# The mean nearest-neighbour distance of crystals that contain nitrogen and a search for a target value

Which of 12 crystals that contain nitrogen has a mean nearest-neighbour distance of 2.094 Å, within 0.010 Å? We calculate the mean nearest-neighbour distance with TPSS in VASP, one candidate at a time. Here is the mean atomic mass of each candidate. These values are already known.

```
candidate	structure	mean atomic mass (u)
InN	WC type	64
HfMoN2F2	P-4m2	57
ZrN	P6_3/mmc	53
Ga3As2N5	I-4m2	43
InN	rock salt	64
HfTaNbN3	P3m1	82
ZrHf3N2	Amm2	109
VMoN2	P312	44
Mn2Hg2N	Cmmm	105
HfSnN2F2	P-4m2	61
Sc2AlGaN4	R3m	30
GaIn3AsN3	Amm2	66
```

We can lean on earlier results for crystals that contain nitrogen. In those, crystals with a higher mean atomic mass mostly had a larger mean nearest-neighbour distance. The choice follows this trend.

We start with Mn2Hg2N. The result is 2.315 Å.

The result is too high. We move to a lower mean atomic mass and take HfMoN2F2 (57 u). It gives 2.177 Å.

We are above the target. So we look for a lower mean atomic mass. Ga3As2N5, at 43 u, gives 2.013 Å.

The linear estimate from the last two results is a mean atomic mass of about 50 u. ZrN, at 53 u, is the nearest one left. Its result is 2.181 Å.

A straight line through the last two results puts the target at a mean atomic mass of about 48 u. Of the crystals left, VMoN2 comes nearest, at 44 u. It gives 2.100 Å.

The search is over after five runs: this crystal is the one we were looking for.